The task is to find, among 14 films that contain gallium, one with a minimum direct gap of 1.66 eV ± 0.07 eV. Candidates are calculated one by one with r2SCAN in VASP. Earlier calculations provide the mean nearest-neighbour distance of every candidate. The table shows them.

```
candidate          crystal structure    film  mean nearest-neighbour distance (Å)
GaAlAs2(11-20)                   R3m  12.2 Å                                 2.44
AlGa2Sb3(100)                  I-4m2   6.6 Å                                 2.66
Ga2O3(0001)                     R-3c   6.7 Å                                 1.87
Ga3InAs2P2(010)                   Cm   4.0 Å                                 2.35
Al3Ga2As5(11-20)                 R3m   8.0 Å                                 2.43
Ga2InAs3(010)                   Imm2  12.5 Å                                 2.47
Ga6SbAs5(10-10)                 P31m  12.1 Å                                 2.45
Al2GaSb3(010)                   Imm2   6.5 Å                                 2.67
Ga5As3P2(100)                   Imm2   3.9 Å                                 2.33
GaIn2AsP2(010)                  Imm2  18.4 Å                                 2.44
AlGa2In2P5(11-20)                R3m   4.0 Å                                 2.34
Al2GaAsP2(11-20)                P3m1   5.9 Å                                 2.35
Ga3Sb2As(010)                   Imm2  12.7 Å                                 2.52
Al2GaInSb2P2(010)                 Cm   4.1 Å                                 2.40
```

The candidates are films that contain gallium. In earlier results for such crystals, a larger mean nearest-neighbour distance mostly went with a smaller minimum direct gap. This rule guides the search. First comes AlGa2Sb3(100), with a minimum direct gap of 0.66 eV. The result lies below the target. Next is GaAlAs2(11-20), with a smaller mean nearest-neighbour distance of 2.44 Å. It gives 1.66 eV. Its value meets the target of 1.66 eV. This is the crystal that was looked for.